This search covers 12 crystals that contain selenium. The goal is a transverse speed of sound of 2.197 km/s within 0.070 km/s, and candidates are calculated one after another using LDA in GPAW 26.7.0. Earlier calculations give the following values of volume per atom for the candidates:

```
candidate       structure  volume per atom (Å³)
LiGaSe2             I-42d                22.334
NaAuSe           P6_3/mmc                21.520
NaLiSe             P4/nmm                18.792
Hg2SeS              P-4m2                26.320
LiAlSe2              R-3m                17.877
Cd3HgTe2Se2          Pmm2                29.887
Li2Se        antifluorite                16.918
HgSe          zinc blende                27.983
CsRbMgSe2           P-4m2                32.948
GaTlSe2            I4/mcm                24.160
NaCuSe             P4/nmm                17.584
MgZnSe2              P3m1                23.336
```

Earlier results for crystals that contain selenium show that those with a larger volume per atom mostly have a lower transverse speed of sound. We use this to guide the choice of the next candidate. The first candidate is Li2Se, and its transverse speed of sound comes out at 3.063 km/s. That is above the target, so the next candidate should have a larger volume per atom: GaTlSe2, whose volume per atom is 24.160 Å³. It gives 1.591 km/s. The last two results, joined by a straight line, indicate a volume per atom of about 21.179 Å³. The next candidate is therefore NaAuSe, whose volume per atom of 21.520 Å³ is closest, and the calculation gives 1.281 km/s. NaAuSe went the wrong way, contrary to the rule of thumb. Clearly the volume per atom does not decide everything here, and we carry on. To bring the value up toward the target, we try a smaller volume per atom. NaCuSe, at 17.584 Å³, gives 2.162 km/s. That meets the requirement, and this crystal is the one the search was after. The search took four runs.